The question addressed is at which number of layers the electron affinity of BN (Fmm2) reaches 1.178 eV, within 0.040 eV. This is answered by PBE calculations in GPAW. Relaxation of the crystal structures was carried out earlier with rev-vdW-DF2. The runs are limited to 1, 2, 3 and 4 layers, and no other settings can be calculated.

A first run was made at 2 layers, giving 1.627 eV.

The result is too high. Since one run does not show which way to go, a second run was made at 1 layer, giving 1.155 eV.

This agrees with the target of 1.178 eV within the tolerance. The search is therefore completed, after two runs.